Finding the biaxial strain in the (11-20) plane that gives GaAlP2 (P3m1) a chosen strain normal to the plane

For GaAlP2 (P3m1), we search for the biaxial strain in the (11-20) plane that brings the strain normal to the plane to -0.7 %, allowing a deviation of 0.2 %. All runs use GFN1-xTB in tblite. Only the following settings are available for runs: -2.4, -1.2, +1.2 and +2.4 %.

Starting at +2.4 %, we find -1.4 %. Our current result is too low. We know that a crystal that is stretched in a plane usually gets thinner across it, and this tells us to move to +1.2 %. There the value is -0.7 %. That is within the tolerance, and the search is complete.